# Which of the crystals that contain bismuth reaches a given formation energy

Which of 11 crystals that contain bismuth has a formation energy of −0.7302 eV/atom, within 0.0600 eV/atom? This is answered by calculating the formation energy of one candidate at a time, with r2SCAN in VASP. The following table collects the volume per atom of the candidates, as found in earlier calculations.

| candidate | volume per atom (Å³) |
|---|---|
| CsBi2 (cubic Laves) | 38.72 |
| Au4PbBi (F-43m) | 21.69 |
| NbPb2BiO6 (P4/mmm) | 15.21 |
| LiTiSnBiO6 (R3) | 11.98 |
| K3Na3Bi2 (P-6m2) | 38.17 |
| Ag3BiSe4 (C2/m) | 23.27 |
| SnBiO4 (I-4m2) | 15.47 |
| MgTlBi (P4/nmm) | 31.17 |
| YBi (CsCl type) | 29.31 |
| ScNiBi (half-Heusler) | 20.02 |
| InBiTe2 (R-3m) | 33.73 |

Among crystals that contain bismuth, earlier results suggest that a larger volume per atom mostly goes with a higher formation energy. The search uses this to choose the next candidate.

CsBi2 is calculated first, with a result of −0.3452 eV/atom.

The last result is too high, so a crystal with a smaller volume per atom is next: InBiTe2, whose volume per atom is 33.73 Å³. It gives −0.2916 eV/atom.

The result for InBiTe2 moved away from the target, against the rule of thumb. So the volume per atom is not all that counts, and the search continues. To bring the result down, the search picks a crystal with a smaller volume per atom: YBi (29.31 Å³). It gives −0.7474 eV/atom.

This is the crystal that was looked for, found after three runs.